Biaxial strain in the (001) plane needed for a target mean nearest-neighbour distance of Zn7HgSe4S4 (Pm)

The question is at which biaxial strain in the (001) plane the mean nearest-neighbour distance of Zn7HgSe4S4 (Pm) comes to 2.3967 Å, within 0.0010 Å. The runs use PBE in VASP. Calculations can be done at -1, 0, +1 and +2 % and at no other setting.

The first run, at 0 %, gives 2.4070 Å. The value is too high. We know that stretching a crystal usually moves its atoms apart. So we move to −1 %. The result is 2.3966 Å. This matches 2.3967 Å within the tolerance. The search stops after two runs. Exactly 2.3967 Å lies at about −0.99 %, interpolated between the runs.